Screening crystals of space group P3m1 that contain nitrogen for a target density

The question is which of 12 crystals of space group P3m1 that contain nitrogen has a density of 5.1 g/cm³, to within 0.1 g/cm³. Candidates are calculated one after the other with LAK in VASP.

The table below lists the candidates together with their mean atomic mass, which is already known.

```
candidate  mean atomic mass (u)
Sc2BN3                       24
Ga3SbPN                      63
Al3BN4                       18
AlGaAsN                      46
ScGaN2                       36
ScInN2                       47
GaBPN                        31
ScAlN2                       25
InBN2                        38
Ga2SbN                       69
ScBN2                        21
Y3Al2BN6                     35
```

In crystals of space group P3m1 that contain nitrogen, the density has mostly increased with the mean atomic mass in earlier results. The search relies on this tendency when choosing candidates.

The first candidate is Al3BN4. Its density comes out as 3.3 g/cm³. Since the result is too low, a candidate with a higher mean atomic mass is chosen. ScInN2 has a mean atomic mass of 47 u and gives 5.0 g/cm³. This crystal is therefore the one sought, and the search ends.